Zn2TeS (P-4m2): the biaxial strain in the (001) plane is sought at which the elastic constant C11 equals 104.83 GPa within 0.60 GPa. Runs use PBEsol in Quantum ESPRESSO. Runs are available only at 0, +1.2, +2.4 and +3.6 %.

Starting at 0 %, the calculation gives 108.79 GPa. Run one sat at the edge of the available settings and came out too high. With one side left to search, +1.2 % is next. Result: 104.48 GPa. This is within tolerance. The search ends. Exactly 104.83 GPa corresponds, by interpolation, to about +1.10 %.